At which pressure does the volume per atom of TaVO5 (Cmcm) come to 14.63 Å³, within 0.07 Å³? Calculations with PBEsol, run in VASP 6.6.1, are used to settle this. Runs are possible only at the following settings: 0, 2, 4 and 6 GPa.

The initial run is made at 0 GPa and returns 15.92 Å³. It is known that pressure lowers the volume per atom. With the value so far too high, the workflow continues on the side this indicates and calculates 4 GPa, which yields 14.99 Å³. A straight line through the last two runs reaches the target at about 5.5 GPa. The nearest available setting is 6 GPa, which gives 14.61 Å³. The value is close enough to the target, and the workflow ends the search at this point.